The question here is which of 13 crystals of space group R3 has a mean nearest-neighbour distance of 2.907 Å, within 0.030 Å. I calculated the mean nearest-neighbour distance for one candidate at a time with PET-OMat-S+D3(BJ) in UPET. The mean atomic mass of each candidate is already known and is listed below.

```
candidate,mean atomic mass (u)
LaAsI6,121.9
ScAlCl6,35.6
Li2NbAsO6,27.8
TiZn2SnO6,39.3
Sr2CaGa3Ge3H3,53.8
Sr2CaGa3Si3H3,42.6
Sr2CaGa3Sn3H3,65.3
LuScCl6,54.1
Hf3SeS5,86.1
Li2TaVO6,34.2
Al3Ga3WO12,35.0
YGaIn2O6,48.4
SnP2S6,41.4
```

Among crystals of space group R3, a higher mean atomic mass has mostly gone with a larger mean nearest-neighbour distance in earlier results. This guided the choice of candidates.

I began with Li2NbAsO6, which gave 1.911 Å.

With the result too low, a higher mean atomic mass was called for, and LaAsI6 (121.9 u) came next, giving 2.915 Å.

That places the crystal within the tolerance, and the search among the candidates ended there.